Using WC in GPAW 26.7.0, we calculate the minimum direct gap of 13 crystals of three elements one at a time until one comes to 5.2 eV, within 0.2 eV. We take the structures as relaxed with PBE, a separate method from the one behind the tabulated values. The mean atomic mass is already known for every candidate and is listed below.

```
candidate         structure  mean atomic mass (u)
KNbO3      cubic perovskite                 36.00
GaPO4                P3_121                 27.45
W3MoO12                Pmm2                 52.47
Bi2TeS2              I4_1md                121.94
LuGaO3                 C2/m                 58.54
GeSnN2                 Ima2                 54.84
ScAlO3                   Cc                 23.99
MgSiO3                  R3c                 20.08
LuIn3O6                  Cm                 61.54
TaBiO4                P-4m2                 75.65
Al8SbP7                  Cm                 34.65
Zn2P2O7                C2/m                 27.70
Ga3AlN4                P3m1                 36.52
```

Among crystals of three elements, a higher mean atomic mass has mostly gone together with a smaller minimum direct gap in earlier results, and we use this to choose.

For the first candidate, ScAlO3, the calculation gives 4.3 eV. The value is below the target, so we turn to a crystal with a lower mean atomic mass. For MgSiO3, at 20.08 u, the result is 5.1 eV. So this crystal is the answer, matching 5.2 eV closely enough.